The aim is to identify which of 9 crystals of space group R3 has a mean nearest-neighbour distance of 2.864 Å, to within 0.050 Å. The mean nearest-neighbour distance is calculated with PBE+D3(BJ) in Quantum ESPRESSO, one candidate at a time. The following table lists the known mean atomic mass of each candidate.

```
candidate  mean atomic mass (u)
SbAsI6                    119.8
SnPbBr6                   100.7
SnPbI6                    135.9
ZnPO3                      28.9
Sn3Se4S2                   81.8
SnPbCl6                    67.3
CdGeBr6                    83.1
CdPO3                      38.3
LaAsI6                    121.9
```

As earlier results for crystals of space group R3 show, those with a higher mean atomic mass mostly have a larger mean nearest-neighbour distance as well, and this relationship informs the order in which candidates are examined.

The calculation for CdPO3, taken first, gives 1.701 Å. Since the result falls short of the target, the next candidate is chosen with a higher mean atomic mass. This is LaAsI6, with a mean atomic mass of 121.9 u, and its calculation yields 2.917 Å. A linear estimate from the last two results puts the target near a mean atomic mass of 118.3 u. The closest remaining candidate is SbAsI6 (119.8 u), which yields 2.891 Å. The deviation from the target lies within the tolerance. This crystal is accordingly the one sought, found after three runs.